Which of 11 crystals that contain erbium has a maximum zone-centre phonon frequency without LO shift of 101.36 cm⁻¹, within 20.00 cm⁻¹? The maximum zone-centre phonon frequency without LO shift is calculated with MACE-MPA-0 in MACE, one candidate at a time. Table: bulk modulus for each candidate, taken from earlier calculations.

```
candidate          bulk modulus (GPa)
ErNbO2 (R-3m)                     260
ErFeNiSi2 (I-4m2)                 134
ErNbO4 (Cmmm)                     164
ErLu (WC type)                     54
ErTaO4 (I-4m2)                    167
ErNi4Ag (F-43m)                   145
ErNbC2 (R-3m)                     228
ErCoAgB2 (I-4m2)                  138
ErCoAuB2 (I-4m2)                  164
Er2ZnSi (P4/mmm)                   77
ErWO4 (Cmmm)                      176
```

Among crystals that contain erbium, a higher bulk modulus mostly goes with a higher maximum zone-centre phonon frequency without LO shift, as earlier results show. The search uses this to pick candidates.

First comes ErCoAgB2, whose maximum zone-centre phonon frequency without LO shift is 519.59 cm⁻¹. The value exceeds the target. A crystal with a lower bulk modulus is next, ErLu with 54 GPa, and it gives 94.10 cm⁻¹. That meets the tolerance. The search ends here after two runs.